The aim is to find the pressure at which the minimum direct gap of Ca3H2I4 (I4/mmm) reaches 1.694 eV, within 0.040 eV. Calculations with PBEsol in GPAW 26.7.0 are used to answer this. Only the settings 0, 1.5, 3 and 6 GPa were available for the runs.

The search begins at 0 GPa, with a result of 2.561 eV. The opening run sat at one end of the available settings, and the value it produced was too high. The remaining candidates all lie on one side, so 1.5 GPa comes next. Its result is 2.294 eV. According to a straight line through the previous two runs, the target lies at about 4.9 GPa. At 6 GPa, the setting closest to this, the calculation gives 1.719 eV. This is within the tolerance of the target, so the search ends here.